This entry searches 13 crystals of four elements for a Young's modulus of 236.5 GPa, within 10.0 GPa. Each candidate is calculated in turn with HISS in the unnamed code. Earlier calculations give the volume per atom of each candidate. They are listed below.

| candidate | structure | volume per atom (Å³) |
|---|---|---|
| TiZn2GeO6 | R3 | 9.6 |
| Ti4NiPt3Ge4 | P-43m | 16.5 |
| Ca2SiGeO6 | Fm-3m | 9.6 |
| LiGa2AgSe4 | I-4 | 23.9 |
| Nb3V3CoRh | R3 | 14.6 |
| ZrTa2SiC4 | P3m1 | 13.5 |
| LuScV2O8 | I-4m2 | 12.1 |
| Ti4Ni3PtGe4 | P-43m | 15.2 |
| GdYSc2O6 | Pmn2_1 | 12.3 |
| Sr2NiCuSb2 | P-6m2 | 25.7 |
| Al2Cu2SeS3 | C2 | 19.3 |
| MgAg2SiSe4 | I-42m | 25.1 |
| HfVSn2O8 | Immm | 11.4 |

Within crystals of four elements, the Young's modulus is mostly lower where the volume per atom is larger. Earlier results show this trend. It guides which candidate comes next.

The search starts with ZrTa2SiC4. The result is 189.3 GPa.

Below the target. The search turns to HfVSn2O8, whose volume per atom is 11.4 Å³, a smaller value. Its result is 299.5 GPa.

The last two points, joined by a straight line, reach the target near a volume per atom of 12.6 Å³. GdYSc2O6 is the nearest candidate left (12.3 Å³). It gives 243.1 GPa.

That is close enough to 236.5 GPa. This crystal is the one looked for.